**The transverse speed of sound of crystals that contain arsenic and the choice of a crystal**

Among 8 crystals that contain arsenic, we look for one whose transverse speed of sound is 3.024 km/s, to within 0.030 km/s. Each candidate is calculated in turn with GFN1-xTB, using tblite 0.8.0. The table below lists the volume per atom of each candidate, as known from earlier calculations.

```
candidate    structure  volume per atom (Å³)
Al3Ga4As6P       I-4m2                 22.87
In8As5P3            P2                 27.44
Ga3InAs2P2          Pm                 23.61
Ga4SbAsP2           Cm                 24.30
Al2Ga3As2P3        R3m                 22.38
Ga4SbAs3          Pmm2                 25.28
Al5InAs2P4          Cm                 22.22
Ga3AlAs4         P-43m                 23.40
```

In earlier results for crystals that contain arsenic, the crystals whose volume per atom is larger mostly have a transverse speed of sound that is lower. This trend guides the choice.

1. The search starts with Al3Ga4As6P. Its transverse speed of sound is 2.649 km/s.
2. This is too low, so the next candidate should have a smaller volume per atom: Al5InAs2P4, with a volume per atom of 22.22 Å³. It gives 3.021 km/s.

With this, the crystal that matches the target of 3.024 km/s has been found.